Among 10 crystals of space group P-3m1 that contain oxygen, find one with a bulk modulus of 114.4 GPa (tolerance 1.0 GPa). Calculations: MACE-MPA-0 in MACE 0.3.16, one candidate per run.

Previous calculations provide the formation energy for each candidate, listed below.

| candidate | formation energy (eV/atom) |
|---|---|
| ScGa3Cu4O8 | -1.710 |
| ScTlCu2O4 | -1.599 |
| ScGaCu2O4 | -1.967 |
| Sr2Li2Mg2O5 | -2.456 |
| ScAlCu2O4 | -2.287 |
| Sr3HfTi2O9 | -3.366 |
| GaInCu2O4 | -1.330 |
| ScInCu2O4 | -1.895 |
| HfCu2GeO4 | -1.623 |
| LaYSc2O6 | -3.650 |

Going by past results for crystals of space group P-3m1 that contain oxygen, those with a higher formation energy mostly show a lower bulk modulus, and the candidate is chosen accordingly. I started with ScInCu2O4. Its bulk modulus comes out as 123.2 GPa. Since the value is too high, the next candidate is ScTlCu2O4, whose formation energy is higher (-1.599 eV/atom). Result: 114.4 GPa. So this one matches 114.4 GPa, and the search ends here.